Which of 11 films that contain silicon reaches a work function of 4.565 eV, within 0.030 eV? To answer this, I computed the work function of one candidate at a time with PBE in the unnamed plane-wave code. From earlier calculations, I compiled the mean nearest-neighbour distance of all candidates, as listed below.

| candidate | crystal structure | film | mean nearest-neighbour distance (Å) |
|---|---|---|---|
| PdPt5Si3(100) | C2 | 18.4 Å | 2.45 |
| Fe3Si(110) | Fm-3m | 4.0 Å | 2.40 |
| W2MoSi6(100) | Fmmm | 4.6 Å | 2.55 |
| Si3GeSn2C4(11-20) | P3m1 | 5.2 Å | 1.96 |
| CoIrSiGe(100) | P2_1 | 9.4 Å | 2.39 |
| NiSi2(110) | fluorite | 5.8 Å | 2.34 |
| LaMn2Si2(101) | I4/mmm | 3.8 Å | 2.50 |
| Pt2SiGe(100) | Pmma | 7.5 Å | 2.47 |
| WMoSi2Ge2(100) | Cmmm | 4.7 Å | 2.61 |
| HfTiSi2Ge2(110) | F222 | 8.7 Å | 2.59 |
| Mo2SiGe(100) | P2_1 | 9.9 Å | 2.52 |

Earlier results for films that contain silicon show that those with a larger mean nearest-neighbour distance mostly have a smaller work function. I used this trend to guide the choice of candidates.

I began with Si3GeSn2C4(11-20) and found a work function of 4.661 eV.

The result lies above the target, which calls for a larger mean nearest-neighbour distance. I took CoIrSiGe(100), at 2.39 Å, and its calculation gave 4.573 eV.

At 4.573 eV, the 4.565 eV target is met by CoIrSiGe(100). In all, the search required two runs.